### Selecting from crystals that contain niobium by Debye temperature

The question is this. Which of 11 crystals that contain niobium has a Debye temperature of 469 K, within 10 K? The Debye temperature is calculated for one candidate at a time, with PET-OMat-S in UPET.

Each candidate is listed with its mean atomic mass, which is known beforehand.

| candidate | structure | mean atomic mass (u) |
|---|---|---|
| Nb3Ru3Si2GeSn | Pm | 83 |
| TaNb2C3 | P2/m | 67 |
| TaNbVC3 | C2/m | 60 |
| TiNb3CN3 | P4/mmm | 48 |
| Ta6NbC7 | Immm | 90 |
| YNbN2 | P6_3/mmc | 52 |
| NbV2W | Heusler | 95 |
| TaNb3Mo2C3 | P3m1 | 76 |
| ScNbC2 | R-3m | 40 |
| TaNbAsP | Cm | 95 |
| Ta2Nb2WSi5 | R-3m | 87 |

We draw on earlier results for crystals that contain niobium. In these, a higher mean atomic mass usually comes with a lower Debye temperature. The search is guided accordingly.

1. First, NbV2W is calculated. Its Debye temperature is 207 K.
2. The value is too low. A lower mean atomic mass is called for, so TaNb2C3 comes next (67 u). The result is 601 K.
3. A linear estimate from the last two results points to a mean atomic mass near 76 u. The closest candidate left is TaNb3Mo2C3, with 76 u. Its value is 464 K.

The result matches the target of 469 K. This crystal is the one sought.